### Density of AlIn3Sb4 (R3m) as a function of biaxial strain in the (0001) plane

At which biaxial strain in the (0001) plane does the density of AlIn3Sb4 (R3m) reach 4.90 g/cm³, within 0.02 g/cm³? PET-OMat-S calculations in UPET answer this. Calculations are available only at 0, +1.5, +3 and +4.5 %.

A first calculation at 0 % yields 5.11 g/cm³.

The last result is too high. As stretching a crystal usually lowers its density, the next candidate is +3 %, whose run gives 4.89 g/cm³.

This satisfies the tolerance. No more settings are tried.

Exactly 4.90 g/cm³ would lie at about +2.86 %, interpolated between the runs.